We seek the biaxial strain in the (100) plane at which ScTaO4 (Cmmm) has a density of 7.12 g/cm³, within 0.02 g/cm³. The answer comes from PBEsol calculations in VASP 6.6.1. We can compute results at -3, -2, -1 and 0 %, and at no other setting.

The first run, at 0 %, gives 6.78 g/cm³.

A value that is too low calls for a change of setting. Since stretching a crystal usually lowers its density, the change went toward −2 %. This gave 7.01 g/cm³.

Drawing a straight line through the last two results gives about −3.0 %. The run at −3 %, the nearest setting, yields 7.13 g/cm³.

This meets the target of 7.12 g/cm³ within the tolerance. The search ends after three runs.